We looked for a crystal among 9 crystals that contain indium whose effective hole mass is 0.329 mₑ, with a tolerance of 0.010 mₑ. Each candidate was calculated in turn with r2SCAN in GPAW 26.7.0. Here are the minimum direct gaps of all the candidates, as found in earlier calculations.

\begin{tabular}{lrr}
\hline
candidate & structure & minimum direct gap (eV) \\
\hline
Sc3Al3In2N8 & Cm & 2.306 \\
YInN2 & C2/m & 1.840 \\
LiInS2 & I-42d & 2.699 \\
Sc5InN6 & P2/m & 0.939 \\
Sc3Al2InN6 & C2 & 2.167 \\
Sc5InN6 & C2/m & 0.940 \\
AlIn3N4 & Pm & 0.719 \\
In5PS4Cl2 & Amm2 & 1.149 \\
ScAl2InN4 & P4mm & 1.221 \\
\hline
\end{tabular}

Our choice was guided by earlier results for crystals that contain indium, where those with a larger minimum direct gap mostly also have a larger effective hole mass.

The first candidate is YInN2, and its effective hole mass comes out as 0.625 mₑ.

The value is above the target, so we picked AlIn3N4, which has a smaller minimum direct gap (0.719 eV). Its result is 0.271 mₑ.

A straight line through the last two results puts the target at a minimum direct gap of about 0.903 eV. Of the candidates left, Sc5InN6 (P2/m) comes nearest (0.939 eV), and it gives 0.484 mₑ.

In the end the search came up empty. To hit 0.329 mₑ, we would need a crystal whose minimum direct gap is between 0.719 eV and 0.939 eV, going by the trend in our results and the rule we followed. There is no untried candidate in that range, so we stopped after three runs. The closest value we saw was 0.271 mₑ, for AlIn3N4.